**The pressure at which Cu2AgSb (F-43m) reaches a given maximum zone-centre phonon frequency without LO shift**

The question here is what pressure brings the maximum zone-centre phonon frequency without LO shift of Cu2AgSb (F-43m) to 134 cm⁻¹, within 1 cm⁻¹. Runs with r2SCAN in VASP 6.6.1 are used to find it. The data set contains runs for 0, 2, 4 and 6 GPa, and for no other settings.

A first run is made at 0 GPa. It gives 119 cm⁻¹. The first run used a setting at one end of the available range, and its value came out too low. Only settings on one side of it remain, so the next run uses 4 GPa. It gives 133 cm⁻¹. The result is within the tolerance, so the search stops here.